I search for the pressure at which the volume per atom of SrTiO3 (cubic perovskite) comes to 11.68 Å³, accepting a deviation of 0.02 Å³. Each run is a PET-MAD-S 1.6+D3(BJ) calculation in UPET. The settings available to me are 0, 2, 4 and 6 GPa, and nothing in between.

A first run at 0 GPa yields 11.80 Å³.

The result is too high. I know that pressure lowers the volume per atom, so the next setting is 4 GPa. It gives 11.55 Å³.

A linear estimate from the last two runs puts the target at about 1.9 GPa. I use the nearest setting, 2 GPa, and obtain 11.67 Å³.

With this I have met the target of 11.68 Å³ after three runs.